## The mean nearest-neighbour distance of Ti2Ta3NbC6 (Pm) as a function of biaxial strain in the (001) plane

My aim in this section is to find the biaxial strain in the (001) plane at which Ti2Ta3NbC6 (Pm) attains a mean nearest-neighbour distance of 2.2086 Å, to within 0.0009 Å. The calculations were done with PBE, using VASP 6.6.1. Calculations are available only at the following settings: 0, +0.75, +1.5 and +2.25 %.

I started the search at 0 %, where the value comes out as 2.1956 Å. The search has so far produced a value that is too low. As stretching a crystal usually moves its atoms apart, the setting to try next is +0.75 %. Its result is 2.2020 Å. A straight line through the last two runs reaches the target at about +1.52 %. The nearest available setting is +1.5 %, and there I obtain 2.2083 Å. The result falls within the tolerance, and three runs were enough to reach it.